For Mg2SeS (P3m1), the pressure is sought that gives a volume per atom of 23.446 Å³ to within 0.080 Å³. Each setting is evaluated with PET-OMAD-S in UPET. Runs can be carried out at 0, 1, 2 and 4 GPa, and at no other settings.

For the first run, at 0 GPa, the value obtained is 24.273 Å³. Given that pressure lowers the volume per atom, and that the present value is too high, the setting 1 GPa follows. Its result is 23.809 Å³.

From a straight line through the latest two points, the target is expected at about 1.8 GPa. The next run therefore uses 2 GPa, the closest available setting, and yields 23.394 Å³. With this value inside the tolerance, no further runs are needed.

The runs described above are listed below in the order in which they were carried out.

\begin{tabular}{lr}
\hline
pressure (GPa) & volume per atom (Å³) \\
\hline
0 & 24.273 \\
1 & 23.809 \\
2 & 23.394 \\
\hline
\end{tabular}